For Si3Ge (P-4m2), we search for the share of Ge replaced by C that gives a lattice parameter c of 5.482 Å, within 0.020 Å. Each run uses PBEsol in GPAW. We can run the calculations only at 0, 25, 50, 75 and 100 %.

Our first run uses 75 % and returns 5.069 Å. This is too low, and one run does not show which way to go, so we try 25 % next. It gives 5.346 Å. A straight line through the last two runs reaches the target at about 0 %. The nearest available setting is 0 %, which gives 5.496 Å. That is close enough to the target of 5.482 Å, and the search ends.